The target is a maximum zone-centre phonon frequency without LO shift of 884.60 cm⁻¹, with a tolerance of 20.00 cm⁻¹. There are 14 crystals that contain silicon to choose from. Each maximum zone-centre phonon frequency without LO shift comes from a PET-OMAD-S calculation in UPET. For reference, the table gives the mean nearest-neighbour distance of all candidates. The numbers are from earlier calculations.

```
candidate           mean nearest-neighbour distance (Å)
PdPtSiGe (Pm)                                      2.45
HfWSi (Ima2)                                       2.60
SiPbAs2 (I-42d)                                    2.52
NbW2Mo2Si10 (Fmmm)                                 2.61
TiSi2C3 (I-4m2)                                    1.92
HfNbSi2 (Pmmn)                                     2.62
HfTi3Si8 (Pmm2)                                    2.50
Si14GePb (P-42m)                                   2.38
Pt10Si2SnPb (Pmmm)                                 2.54
TaSiBi (P4/nmm)                                    2.73
CaSi2 (CdI2 type)                                  2.58
Ti3TaSi4 (Pmmm)                                    2.58
SiO2 (P6_3/mmc)                                    1.61
Au2HgSiTe4 (I-42m)                                 2.64
```

Among crystals that contain silicon, a larger mean nearest-neighbour distance usually goes with a lower maximum zone-centre phonon frequency without LO shift. The search uses this to pick the next candidate. For Pt10Si2SnPb, the first candidate, the maximum zone-centre phonon frequency without LO shift is 367.46 cm⁻¹. The last result is too low. A smaller mean nearest-neighbour distance should help, so TiSi2C3 (1.92 Å) is calculated. It gives 816.28 cm⁻¹. The result is below the target. The next candidate should have a smaller mean nearest-neighbour distance. That is SiO2, at 1.61 Å, which gives 1237.75 cm⁻¹. Result: none found. The mean nearest-neighbour distance sought lies between 1.61 Å and 1.92 Å, judging by the search rule and the data gathered. Every candidate inside that window has already been tried. The best result belongs to TiSi2C3, at 816.28 cm⁻¹.